I searched for the thickness of a film with (001) faces at which the net spin moment per atom of CoNi (Pmmn) is 1.20 μB, give or take 0.01 μB, using PBEsol in SIESTA. Only 4.3, 8.5, 12.8 and 17.1 Å are available as settings for these runs.

At 12.8 Å, the first result was 1.22 μB. The value was above the target, so I added a run at 4.3 Å to see the direction. That gave 1.31 μB.

That went the wrong way, so I tried 17.1 Å, on the other side. It gave 1.20 μB. That was close enough, so the search ended after three runs.